For NbCu3Se3S (R3m), the biaxial strain in the (11-20) plane is sought at which the volume per atom amounts to 22.548 Å³, with a tolerance of 0.040 Å³. Calculations with PET-MAD-S 1.6 in UPET 0.3.1 serve to find it. The settings open to calculation are restricted to -1, 0, +1 and +2 %.

The first run, at 0 %, gives 22.235 Å³.
Because the current result is too low and stretching a crystal usually gives it more volume, the search proceeds to +2 %. The value found there is 22.826 Å³.
A linear estimate from the last two runs places the target at about +1.1 %. The run is therefore made at +1 %, the nearest available setting, and yields 22.521 Å³.
The tolerance is thereby met, and no further runs are needed.